### Finding a crystal with a chosen maximum zone-centre phonon frequency without LO shift among crystals of four elements

Here 12 crystals of four elements are checked one at a time for a maximum zone-centre phonon frequency without LO shift of 223.0 cm⁻¹, to within 10.0 cm⁻¹, using MACE-MPA-0 in MACE 0.3.16.

The mean atomic mass of every candidate is already known and listed below.

```
candidate    structure  mean atomic mass (u)
Mn2FePd4Pt        Pmm2                  98.3
NbFeCo3Cu3       P-4m2                  64.5
GaIn2As2N         P3m1                  77.2
ScAlIn2N4          R3m                  44.7
AlGaSbAs          Pmm2                  73.3
Zr2HfVS8          C2/m                  55.7
TaNbCo2Ru2        Imm2                  99.0
Co2Ni2Pt3Ru       P4mm                 115.2
TiAlCuIr         F-43m                  82.7
InAgAuPd3         P3m1                 123.2
ZrTi3CrN5         I4mm                  35.7
Zn3TeSeS          P3m1                  72.5
```

The choice is guided by earlier results for crystals of four elements. There, crystals with a higher mean atomic mass mostly had a lower maximum zone-centre phonon frequency without LO shift. Candidate one is ScAlIn2N4, which gives 633.1 cm⁻¹. That is above the target. A crystal with a higher mean atomic mass should help, so InAgAuPd3 (123.2 u) is next, giving 157.9 cm⁻¹. By a linear estimate, the target needs a mean atomic mass of about 112.4 u. Among the remaining crystals, Co2Ni2Pt3Ru is closest at 115.2 u. Its result is 223.6 cm⁻¹. Found it after three runs. The search ends.